The aim is the thickness of a film with (11-20) faces at which the band gap of AlBN2 (P3m1) comes to 1.86 eV, within 0.04 eV. The runs use PBEsol in VASP. No setting other than 4.3, 5.7, 7.1 and 8.6 Å can be run.

Starting at 5.7 Å, the value is 2.34 eV.

Above the target, and with one run the way to go is unclear. The run at 4.3 Å gives 1.85 eV. This is within the tolerance, so the search ends.